# Search over biaxial strain in the (001) plane for a target volume per atom in ReMoTe2S2 (Imm2)

At which biaxial strain in the (001) plane does the volume per atom of ReMoTe2S2 (Imm2) come to 21.652 Å³, within 0.040 Å³? Calculations with PET-OMAD-S in UPET are used to answer this. The available settings were limited to -1.5, 0, +1.5 and +3 %.

Starting at 0 %, the calculation gives 21.388 Å³. It is known that stretching a crystal usually gives it more volume. With the current value too low, this points to +1.5 %, and the result there is 21.660 Å³. That result lies close enough to 21.652 Å³, so no further run is needed.